Tuning the band gap of Ga4GeSb2Te (I-42m) by share of Ga replaced by Al

This search concerned the share of Ga replaced by Al needed for Ga4GeSb2Te (I-42m) to reach a band gap of 0.13 eV, within 0.04 eV. The band gap was calculated with WC, using Quantum ESPRESSO 7.5. Prior to these calculations, HSE06 had been used to relax the crystal structures. The calculations were restricted to the settings 0, 25, 50, 75 and 100 %, and no other values were accessible.

At 50 %, the first run gave 0.57 eV. The value lay above the target, but one run did not indicate the direction of change. A second run at 100 % gave 0.92 eV.

The change had been in the wrong direction, so 25 %, on the opposite side, was tried next and gave 0.21 eV. That step moved towards the target without reaching it, and a run further on, at 0 %, gave 0.00 eV. The target of 0.13 eV lay between the results for 0 % and 25 %, which were neighbouring settings, but neither result was within the tolerance. The closer of the two was 25 %, with 0.21 eV. A straight line between the two results reached the target at about 15 %.